# Which of the crystals of two elements meets a set volume per atom

Target: a volume per atom of 29.8 Å³, within 0.5 Å³, from a pool of 10 crystals of two elements. Each run covers one candidate, using PBE in the unnamed plane-wave code. For guidance, the known mean atomic mass of every candidate is listed here.

```
candidate        mean atomic mass (u)
GeSe2 (I-42d)                      77
BeH2 (P4_1)                         4
Be3Te2 (Pm-3m)                     56
Zn2S (P6/mmm)                      54
InH (P6/mmm)                       58
TlH5 (P6mm)                        35
GaP (R3m)                          50
SiB6 (R3m)                         13
ZrB2 (fluorite)                    38
NaBe (P4/mmm)                      16
```

Guiding the search is a trend seen earlier in crystals of two elements, whose members with a higher mean atomic mass mostly show a larger volume per atom.

The first candidate is NaBe, with a volume per atom of 17.7 Å³. Since the result falls short, the next pick has a higher mean atomic mass: Be3Te2 at 56 u, yielding 21.9 Å³. The value lies below the target. Next is GeSe2, whose mean atomic mass of 77 u is higher, and it gives 29.5 Å³. Here the search ends, since this is the crystal that was looked for.